We look for a crystal with a mean nearest-neighbour distance of 2.472 Å, within 0.020 Å, among 12 crystals that contain selenium. Candidates are calculated one at a time with vdW-DF-C09, using SIESTA 5.4.2. Below is a table of the candidates and their known mean atomic mass.

```
candidate          mean atomic mass (u)
Cd2SeS (P3m1)                      84.0
MoSe2 (R3m)                        84.6
In4Se3S (P3m1)                     91.0
GeBi2Te2Se2 (R3m)                 129.1
WMoTe2Se2 (P-6m2)                 115.5
AlPSe4 (I-4)                       62.3
TaSnSe4 (P2/m)                    102.6
Sb2Se3 (P-3m1)                     96.1
TiSn2Se2S4 (C2/m)                  63.5
Sn3Se2S4 (C2/m)                    71.4
MgZnSe2 (R-3m)                     61.9
MgTiSe3 (P4mm)                     61.8
```

For crystals that contain selenium, earlier results indicate that the mean nearest-neighbour distance is mostly larger where the mean atomic mass is higher. The choice of candidates follows this trend.

1. The search begins with WMoTe2Se2. Its mean nearest-neighbour distance is 2.642 Å.
2. Since the value is too high, the next choice is In4Se3S, with a lower mean atomic mass of 91.0 u. The result is 2.643 Å.
3. For In4Se3S, the value moved away from the target rather than toward it. The mean atomic mass is therefore not all that counts, and the search goes on. Since the value is too high, the next choice is Sn3Se2S4, with a lower mean atomic mass of 71.4 u. The result is 2.633 Å.
4. That is too high. A candidate with a lower mean atomic mass is needed, so MgTiSe3 (61.8 u) comes next and gives 2.467 Å.

MgTiSe3 meets the target with 2.467 Å, after four runs.